Calculations with PBEsol, run in VASP, were used to find the strain along [0001] under uniaxial stress that brings the volume per atom of Co2Ir (CdI2 type) to 11.79 Å³, allowing a deviation of 0.02 Å³. For this question the available runs cover -2.4, -1.2, 0, +1.2 and +2.4 % only.

The first run, at 0 %, gives 11.93 Å³.

The value so far is too high, and since stretching a crystal usually gives it more volume, the next setting to try is -1.2 %, which gives 11.84 Å³.

A straight line through the last two runs reaches the target at about -1.9 %. The nearest available setting is -2.4 %, which gives 11.76 Å³.

The search ends without a setting inside the tolerance. The target of 11.79 Å³ lies between the results for -2.4 % and -1.2 %, which are neighbours among the available settings, but both miss it. The closest is -2.4 %, with 11.76 Å³. Interpolating linearly between them places the target at roughly -2.0 %.